Selecting among crystals that contain silicon by mean nearest-neighbour distance

The goal is a mean nearest-neighbour distance of 2.285 Å, within 0.030 Å, and the candidates are 12 crystals that contain silicon. Calculations with MACE-MPA-0 in MACE are done for one candidate at a time.

The known mean atomic mass of all candidates is listed below.

```
candidate             mean atomic mass (u)
ZrHfSi2Ge2 (C2)                      78.52
Ti4SiGe3 (Cm)                        54.68
Hf2Ti4SiGeO16 (I222)                 37.71
NbGaSi2 (P2_1)                       54.70
Cu2HgSiSe4 (I-42m)                   83.96
Si2GeSnO8 (P2)                       31.29
Ag4SiGeS6 (P1)                       60.38
MgZnSi2N4 (Pc)                       25.24
SiGeSn2O8 (P2/m)                     38.84
TaWSi2 (Pmc2_1)                     105.24
PdPtSiGe (Pc)                       100.55
AlCuSi2O6 (C2/c)                     24.27
```

In earlier results for crystals that contain silicon, the mean atomic mass and the mean nearest-neighbour distance mostly rise together, so that a higher mean atomic mass tends to mean a larger mean nearest-neighbour distance. The candidates are picked with this in mind.

The first candidate is SiGeSn2O8, and its mean nearest-neighbour distance comes out at 1.900 Å.

This is too low, so the next candidate has a higher mean atomic mass: Ag4SiGeS6, whose mean atomic mass is 60.38 u. It gives 2.293 Å.

This crystal meets the requirement, and the search ends here.